**Searching crystals of the CsCl type for a target density**

The task is to find, among 8 crystals of the CsCl type, a crystal whose density is 4.839 g/cm³ within 0.200 g/cm³. Each candidate is calculated in turn with MS2, using GPAW 26.7.0.

The following table gives the known mean atomic mass for every candidate.

| candidate | mean atomic mass (u) |
|---|---|
| TiRu | 74.47 |
| AlPd | 66.70 |
| HfRu | 139.78 |
| ZrRu | 96.15 |
| MgAu | 110.64 |
| YP | 59.94 |
| YAs | 81.91 |
| LiAu | 101.95 |

Guide for the search: in earlier results for crystals of the CsCl type, a higher mean atomic mass mostly came with a higher density. First comes AlPd, whose density is 7.801 g/cm³. Above the target: the next choice is YP, with a lower mean atomic mass of 59.94 u, giving 4.780 g/cm³. The match is within the tolerance, so the search over crystals is complete.